We search 16 crystals that contain sodium for one with an effective electron mass of 0.245 mₑ, within 0.030 mₑ. Each candidate is calculated separately with PBE in Quantum ESPRESSO 7.5.

We already have the minimum direct gap of every candidate from earlier calculations. The table shows them.

```
candidate             minimum direct gap (eV)
NaLiAs2F12 (R-3m)                        4.80
NaLi7O4 (P-43m)                          4.44
Na2TaNbO6 (Fm-3m)                        1.95
CsNaF2 (R-3m)                            5.49
Na2Se (antifluorite)                     2.00
Na2HCl (R-3m)                            4.06
NaNbO3 (R3c)                             2.87
Na6IBrO2 (P4/mmm)                        1.91
Na3TaH6O7 (R3)                           4.69
KNa2SbBr6 (P4/m)                         0.89
KNaSb2O6 (R3)                            2.74
NaAgGeO3 (Pmm2)                          0.68
Na2S (P6_3/mmc)                          1.69
Na4ZrCO6 (C2)                            3.62
Na2ZrWCl6 (P-3m1)                        0.50
Na5Br4Cl (I4/mmm)                        4.16
```

Among crystals that contain sodium, minimum direct gap and effective electron mass mostly rise together: a larger minimum direct gap tends to mean a larger effective electron mass. This guides our choice. First candidate: Na3TaH6O7, with 0.547 mₑ. The value is above the target. We move to a smaller minimum direct gap and try NaNbO3 (2.87 eV), which gives 1.040 mₑ. Against the rule of thumb, NaNbO3 moves away from the target. The minimum direct gap is not all that matters. Since the result is too high, the next candidate has a smaller minimum direct gap: Na2ZrWCl6, at 0.50 eV, giving 0.100 mₑ. From the last two results, a straight line gives about 0.87 eV for the minimum direct gap. We take KNa2SbBr6 (0.89 eV) and get 0.191 mₑ. Too low. Next is Na2S, whose minimum direct gap is larger, at 1.69 eV. The result is 0.235 mₑ. This crystal is the one we were looking for.